Using PBE in the unnamed code, we look for the biaxial strain in the (100) plane that gives SnSiO4 (Cmmm) a strain normal to the plane of 0.780 %, within 0.080 %. Calculations are available only at the following settings: -1.6, -0.8, +0.8 and +1.6 %.

We begin at -0.8 % and obtain 0.397 %.

The value so far is too low. Since a crystal that is stretched in a plane usually gets thinner across it, the next setting lies on the side that corrects this, and it is -1.6 %. It gives 0.785 %.

At -1.6 % we obtain 0.785 %, which meets the target of 0.780 %. The search took two runs.